**Finding the shear strain between [001] and [010] that gives Co2C (Pnnm) the wanted mean nearest-neighbour distance**

This entry searches for the shear strain between [001] and [010] at which the mean nearest-neighbour distance of Co2C (Pnnm) is 1.8621 Å, allowing 0.0010 Å. PET-MAD-S 1.6 calculations in UPET supply the values. For reference, the settings that can be run are 0, +1.5, +3 and +4.5 %. Values in between cannot be computed directly.

At +3 % the result is 1.8683 Å. That is higher than wanted. A second run at +4.5 %, to find the direction, gives 1.8619 Å. This meets the target of 1.8621 Å within the tolerance, which ends the search. By interpolation, the value would be exactly 1.8621 Å near +4.45 %.